Calculations with SevenNet-0 in SevenNet 0.13.0 were used to find the share of Zn replaced by Cd at which the Poisson's ratio of MgZn4O5 (Cm) is 0.367, within 0.001. There are no runs outside 0, 25, 50, 75 and 100 %, so intermediate settings cannot be checked.

At 75 % the result is 0.381. Above the target, and one run cannot tell which way to move. At 50 %: 0.372. Fitting a line through the last two results puts the target near 36 %. I ran the nearest setting, 25 %: 0.367. That is within the tolerance of the target, so the search stops here after three runs.